Finding the pressure that gives ZrIn2S2N2 (P-6m2) a target density

The aim of this search is to find the pressure at which the density of ZrIn2S2N2 (P-6m2) reaches 5.602 g/cm³, within 0.020 g/cm³. Each run is a SevenNet-l3i5 calculation in SevenNet 0.13.0. Runs are available only at the following settings: 0, 2, 4 and 8 GPa.

Starting at 0 GPa, the calculation returns 5.426 g/cm³. The current result is too low. Since pressure raises the density, the next setting is chosen on the side that corrects this, which is 2 GPa. It gives 5.522 g/cm³.

A straight line through the last two runs reaches the target at about 3.7 GPa. The nearest available setting is 4 GPa, which gives 5.612 g/cm³. This value matches 5.602 g/cm³ within the tolerance, which ends the search.